The goal is an in-plane stress of 7.49 GPa for Sc2InN3 (P-3m1), within 0.90 GPa. We change the biaxial strain in the (10-10) plane and calculate the in-plane stress with PBEsol, using the unnamed code. Only the settings -2, -1, +1 and +2 % can be used for the runs.

The search starts at +1 %, with a result of 4.14 GPa. With +2 % we get 7.87 GPa. We chose this setting because the last value was too low and more stretching needs more tensile stress. We are close enough to 7.49 GPa now, so we stop. In total we made two runs. An interpolation between the runs puts exactly 7.49 GPa at about +1.90 %.